Here there are 10 crystals that contain germanium, and the goal is the one whose density of states near the Fermi level comes to 1.868 states/eV per atom, within 0.008 states/eV per atom. Each candidate is calculated separately with optB88-vdW, using SIESTA. All crystal structures had been relaxed with PBE before these calculations were run. To guide the choice, this is the mean atomic mass of every candidate, already known:

```
candidate           mean atomic mass (u)
Li2MgGe2Sn (R3m)                    50.4
Ru6GePb (P-6m2)                    110.8
Ni3PdGe4 (Pm)                       71.6
AlCoRuGe (P4mm)                     64.9
CoNiSiGe (P2_1/m)                   54.6
AlGeAsSe (P4/mmm)                   63.4
LaRhGe3 (I4mm)                      91.9
NiPdGe2 (Pmn2_1)                    77.6
Ni3IrSi2Ge2 (I4mm)                  71.2
Ni2SiGe (Pmn2_1)                    54.5
```

Earlier results for crystals that contain germanium show that a higher mean atomic mass mostly goes with a higher density of states near the Fermi level, and we use that to pick the next candidate.

Beginning with NiPdGe2, we get a density of states near the Fermi level of 0.335 states/eV per atom. We're below the target, so we pick Ru6GePb, whose mean atomic mass of 110.8 u is higher. That gives 1.865 states/eV per atom. That matches the target of 1.868 states/eV per atom, so this is the crystal the search was after.